Finding the biaxial strain in the (001) plane that gives SnSiO4 (Cmmm) the wanted maximum zone-centre phonon frequency without LO shift

We're searching for the biaxial strain in the (001) plane that gives SnSiO4 (Cmmm) a maximum zone-centre phonon frequency without LO shift of 782.23 cm⁻¹, plus or minus 2.00 cm⁻¹, by running PBEsol in GPAW at several settings. The set of possible runs is limited to 0, +0.8, +1.6 and +2.4 %.

We start at 0 % and get 827.40 cm⁻¹.
So the opening run was at the edge of the range, and it gave too high a value. There is no room to go further out, which means every remaining candidate is on one side. We take +1.6 % next and get 796.04 cm⁻¹.
A linear estimate from the last two points puts the target near +2.30 %. So we go to +2.4 %, the closest available setting, and get 781.25 cm⁻¹.
That meets the target of 782.23 cm⁻¹ within the tolerance. The search took three runs in total.